We look for a crystal with a formation energy of -2.19 eV/atom, within 0.10 eV/atom, among 13 crystals that contain bromine, calculating one candidate after another with rVV10 in VASP. For each candidate, the volume per atom has already been calculated. Those values are as follows.

\begin{tabular}{lr}
\hline
candidate & volume per atom (Å³) \\
\hline
SiH22C16Br6N2F2 (P-1) & 11.68 \\
WBrN (P-6m2) & 15.54 \\
OsBrN (P-6m2) & 15.47 \\
TiPBr (P3m1) & 22.48 \\
LuSBr (Pmmn) & 28.03 \\
ThCaBr6 (Pmma) & 29.72 \\
ReBrN (P-6m2) & 14.97 \\
CaHfBr6 (Pmma) & 27.73 \\
PaBr3O (C2/m) & 29.17 \\
SnH22C16Br6N2F2 (P-1) & 12.15 \\
PbH22C16Br6N2F2 (P-1) & 12.28 \\
SrPbPBr (Pmm2) & 41.30 \\
GaNiS2Br2 (Pmm2) & 22.10 \\
\hline
\end{tabular}

The choice is guided by what earlier results show for crystals that contain bromine: those with a larger volume per atom mostly have a lower formation energy.

For TiPBr, the first crystal calculated, the formation energy is -0.94 eV/atom. Too high, so we turn to a larger volume per atom, choosing ThCaBr6 (29.72 Å³), which gives -2.13 eV/atom. This crystal is the one the search set out to find.